Suppose we need the change in volume per atom of Ti (hcp) to be -8.857 %, within 0.300 %. We find the pressure that achieves this by calculating with MEAM in LAMMPS 22 Jul 2025 at one setting after another. Keep in mind that the search is limited to the settings 3, 6, 9 and 12 GPa, because runs can only be carried out at these.

To start, we try 3 GPa, which gives -2.560 %. We started at the edge of the range of settings. That result was too high, which left only the settings on one side as candidates. Of these, 9 GPa came next, with a result of -6.850 %. From a linear estimate based on the last two runs, about 11.8 GPa should reach the target. The closest setting available is 12 GPa, giving -8.686 %. The value is within the tolerance, which completes the search after three runs.

To see the runs side by side, the table below gives each of them in the order it was carried out.

| pressure (GPa) | change in volume (%) |
|---|---|
| 3 | -2.560 |
| 9 | -6.850 |
| 12 | -8.686 |